### Tuning the mean nearest-neighbour distance of Nd2FeCoO6 (P4/mmm) through the pressure

This search looks for the pressure that gives Nd2FeCoO6 (P4/mmm) a mean nearest-neighbour distance of 1.9853 Å, within 0.0020 Å. Each run is a calculation with PBEsol in VASP. The calculations could be run only at 0, 5, 10 and 15 GPa.

At 0 GPa, the first calculation yields 2.0171 Å.
A known effect guides the next step: pressure usually brings the atoms closer together. The value so far is too high. So the search moves to 5 GPa. That run gives 1.9995 Å.
By a linear estimate, the target lies near 9.0 GPa. The next run uses the closest setting, 10 GPa. It returns 1.9849 Å.
This result is close enough to the target of 1.9853 Å. The search is over after three runs.